Using PBE in VASP, I searched for the biaxial strain in the (11-20) plane at which the calculated volume per atom of Ba2TeO (R-3m) equals 31.111 Å³ to within 0.020 Å³. Calculations can be carried out only at the following settings: -0.75, 0, +0.75 and +1.5 %.

My first run used 0 % and gave a value of 31.183 Å³. It is known that stretching a crystal usually gives it more volume. As my value so far was too high, I moved to −0.75 %, where the calculation gave 31.097 Å³. This is close enough to 31.111 Å³ to fall within the tolerance, so no further runs were needed.